Finding the thickness of a film with (10-10) faces that gives PdSb (NiAs type) a chosen mean nearest-neighbour distance

What thickness of a film with (10-10) faces brings the mean nearest-neighbour distance of PdSb (NiAs type) to 2.7382 Å? We accept anything within 0.0020 Å and find it with MACE-MPA-0 calculations in MACE. The settings we can run are 3.6, 7.2, 10.7 and 14.3 Å, and those are the only ones available to us.

Starting at 7.2 Å, we get 2.7040 Å. That is too low, and from one run we can't tell which way to go. So we try 14.3 Å as well, which gives 2.7377 Å. That is within the tolerance, and the search stops after two runs.